Aim of these runs: find the pressure at which the mean nearest-neighbour distance of Al2In2Sb3As (Imm2) comes to 2.7406 Å within 0.0010 Å. Method: r2SCAN, program: the unnamed code. My calculations are restricted to 0, 0.5, 1 and 2 GPa, so the answer has to come from those runs.

At 0 GPa the first run gives 2.7510 Å. Pressure usually brings the atoms closer together. With the current value too high, that points me to 1 GPa, and the run there gives 2.7401 Å. The result matches the target of 2.7406 Å closely enough, so I end the search.